Using CP2K 2026.2 with LDA, runs at several settings were made to find the biaxial strain in the (0001) plane at which the volume per atom of Bi2Se3 (R-3m) is 27.76 Å³, within 0.04 Å³. Only the settings 0, +1, +2 and +3 % were available for the runs.

The first run, at 0 %, gives 27.24 Å³.
Physics gives a clear hint here: stretching a crystal usually gives it more volume. With the value too low, the next setting to try was +1 %, and it produced 27.49 Å³.
From a linear estimate based on the last two runs, the target should be reached at about +2.1 %. Running at the nearest available setting, +2 %, gives 27.74 Å³.
That is within the tolerance, so this run concluded the search.